Selecting from crystals of space group Pm by band gap

TPSS calculations in VASP, one candidate at a time, are used to find which of 11 crystals of space group Pm has a band gap of 1.47 eV to within 0.10 eV. Geometry relaxation was done separately, with LDA.

Candidates with their known mean atomic mass:

| candidate | mean atomic mass (u) |
|---|---|
| YAlGa2N4 | 38.92 |
| Ta3NbO10 | 56.84 |
| Zn2InAgSe4 | 83.67 |
| Ge3Sn3N8 | 49.01 |
| YAlGa2As4 | 69.38 |
| Nb2W3C2N3 | 80.34 |
| Mg3Cd4HgSe8 | 84.68 |
| Hf3Ge3N8 | 61.82 |
| Si3Ge3N8 | 29.59 |
| HfSi2N4 | 41.53 |
| Ta3VO10 | 53.84 |

For crystals of space group Pm, earlier results link mean atomic mass and band gap: where the mean atomic mass is higher, the band gap is mostly smaller. This sets the order of the search.

1. HfSi2N4 is calculated first and gives 2.56 eV.
2. The result is too high. Moving to a higher mean atomic mass, Ta3NbO10 at 56.84 u gives 2.99 eV.
3. Ta3NbO10 went the wrong way despite its mean atomic mass, so the mean atomic mass alone does not decide. Continuing. To bring the value down, Nb2W3C2N3 is chosen for its higher mean atomic mass (80.34 u). Result: 0.00 eV.
4. Linear estimate: target near mean atomic mass 68.79 u. YAlGa2As4, at 69.38 u, is closest among those left and gives 0.66 eV.
5. To bring the value up, Hf3Ge3N8 is chosen for its lower mean atomic mass (61.82 u). Result: 1.54 eV.

This crystal is the one that was looked for, and the search ends.